# Finding the strain along the line at right angles to a shortest lattice vector under uniaxial stress that gives WMoS4 (single layer) a chosen minimum direct gap

At which strain along the line at right angles to a shortest lattice vector under uniaxial stress does the minimum direct gap of WMoS4 (single layer) reach 2.386 eV, within 0.007 eV? Calculations with GLLB-SC in GPAW answer this. Structural relaxation had been done earlier, with PBEsol. Runs are possible at -0.75, 0, +0.75 and +1.5 %, and not at any setting in between.

Starting at 0 %, the calculation gives 2.476 eV.

The value is above the target, and a single run does not show which way to go. A second run at +1.5 % gives 2.383 eV.

The result lies within the tolerance, and the search stops here.

An interpolation between the runs places the exact value of 2.386 eV at about +1.452 %.